Screening crystals of space group Cmmm for a target transverse speed of sound

Sought is the one among 13 crystals of space group Cmmm whose transverse speed of sound equals 4.4 km/s within 0.1 km/s. Each candidate is calculated in turn with PBE using the unnamed code. Earlier calculations give the following values of mean nearest-neighbour distance for the candidates.

| candidate | mean nearest-neighbour distance (Å) |
|---|---|
| BaSrHf2O6 | 2.23 |
| HfGeO4 | 1.96 |
| W2TeO9 | 1.91 |
| YAl3N4 | 2.09 |
| TiGeO4 | 1.93 |
| Pt4SiGe | 2.51 |
| WMo2O9 | 1.91 |
| HfNbO4 | 2.07 |
| WMo | 2.74 |
| NbMo | 2.78 |
| Ba3Zr2SnO9 | 2.27 |
| NaLaHf2O6 | 2.18 |
| TiMo | 2.68 |

Among crystals of space group Cmmm, a larger mean nearest-neighbour distance has mostly gone with a lower transverse speed of sound in earlier results, and the search uses this as a guide.

The first candidate is Pt4SiGe, with a transverse speed of sound of 2.0 km/s.

For W2TeO9, chosen for its smaller mean nearest-neighbour distance of 1.91 Å after a result that was too low, the calculation gives 4.3 km/s.

The target of 4.4 km/s is met within the tolerance by this crystal, and no further candidates are needed.